For Al2Cu (antifluorite), the aim is a density of 4.176 g/cm³, within 0.004 g/cm³. The question is what biaxial strain in the (111) plane gets there, and PBEsol calculations in VASP 6.6.1 answer it. Not every setting is open to calculation. Runs can be carried out at -0.5, 0, +0.5 and +1 % only.

At 0 %, the starting point, the result is 4.150 g/cm³.

The result so far is too low, and physics points the way: stretching a crystal usually lowers its density. Moving accordingly to −0.5 % gives 4.175 g/cm³.

That meets the target within the tolerance, so no further runs are needed.